## Picking out one of the crystals that contain hafnium by its Debye temperature

Goal: find a crystal among 10 crystals that contain hafnium with a Debye temperature of 505.3 K ± 5.0 K. Each candidate gets its own PET-MAD-S 1.6 run in UPET.

The mean atomic mass is already known for each candidate:

| candidate | mean atomic mass (u) |
|---|---|
| ZrHfN2 (P3m1) | 74.43 |
| Hf2NbC2N (P3m1) | 81.32 |
| HfNbN2 (P-6m2) | 74.85 |
| Hf3TiAl2C2 (P3m1) | 82.67 |
| Hf2TiC2N (P3m1) | 73.81 |
| HfTa3C4 (Pm-3m) | 96.17 |
| Zr3Hf5Si8 (Pm) | 86.93 |
| HfTaNbN3 (I4mm) | 82.39 |
| HfTa2MoC4 (R3m) | 85.55 |
| HfTa2Si6 (C222) | 78.77 |

Earlier results for crystals that contain hafnium show that those with a higher mean atomic mass mostly have a lower Debye temperature. That guides which candidate to try.

Candidate 1 is Hf3TiAl2C2, with a Debye temperature of 471.3 K.

The result is below the target, so the next candidate should have a lower mean atomic mass. HfTa2Si6 has 78.77 u and comes out at 502.9 K.

This crystal fits the target of 505.3 K. The search ends here.